The question here concerns CaLiAlAg (F-43m): for what pressure is its lattice parameter a equal to 6.48 Å, within 0.02 Å? I address it with PET-OMAD-S, as implemented in UPET. Calculations are available only at the following settings: 0, 2.5, 5, 7.5 and 10 GPa.

A first calculation at 5 GPa yields 6.56 Å.

The value so far is too high. Since pressure usually shortens the lattice parameters, I move to 10 GPa, which gives 6.41 Å.

From the last two runs, a linear estimate puts the target at roughly 7.7 GPa. At 7.5 GPa, the nearest available setting, the result is 6.48 Å.

That is close enough to 6.48 Å, and the search is complete.